### The basal-plane product of resistivity and mean free path across crystals that contain tin and the search for a chosen value

This section seeks, among 12 crystals that contain tin, a crystal whose basal-plane product of resistivity and mean free path equals 3.98 ×10⁻¹⁶ Ω m² to within 0.20 ×10⁻¹⁶ Ω m², with each candidate calculated in turn using PBEsol as implemented in VASP 6.6.1.

The table below gives the Fermi velocity of the candidates, taken from earlier calculations.

```
candidate	structure	mean Fermi velocity (×10⁵ m/s)
AgPdSnSb	P3m1	8.554
Ag2Sn	R-3m	11.202
NbSnC2	R3m	4.360
NiAuSn2	P-3m1	7.528
AuPdSnSb	P3m1	8.661
CuPdSnSb	P3m1	9.143
Si3Sn	I4/mmm	13.443
Zr3Sn	I4/mmm	3.226
InAu2Sn	P3m1	10.031
InAgAuSn	P3m1	10.584
CuSn3	P4/mmm	10.904
Ag2AuSn	P-3m1	11.248
```

For crystals that contain tin, earlier results indicate that a higher Fermi velocity mostly comes with a smaller basal-plane product of resistivity and mean free path. This relation is used to direct the search.

1. The first crystal calculated is InAgAuSn, which gives 10.24 ×10⁻¹⁶ Ω m².
2. Because the value exceeds the target, Si3Sn is tried next, since its Fermi velocity of 13.443 ×10⁵ m/s is higher. It returns 3.96 ×10⁻¹⁶ Ω m².

This crystal thus meets the target of 3.98 ×10⁻¹⁶ Ω m², which concludes the search.